The volume per atom of PbTe (rock salt) depends on the share of Pb replaced by Sn. We look for the share of Pb replaced by Sn that gives 33.4 Å³, within 0.1 Å³. For this we run PBEsol calculations in VASP. The runs are limited to 0, 25, 50, 75 and 100 %.

A first run at 25 % gives 32.8 Å³. The value is too low. To find the direction, we try 75 %. This gives 31.6 Å³. The last change made things worse. The next setting is 0 %, on the opposite side. It yields 33.4 Å³. This result matches 33.4 Å³ within the tolerance. So the search is complete.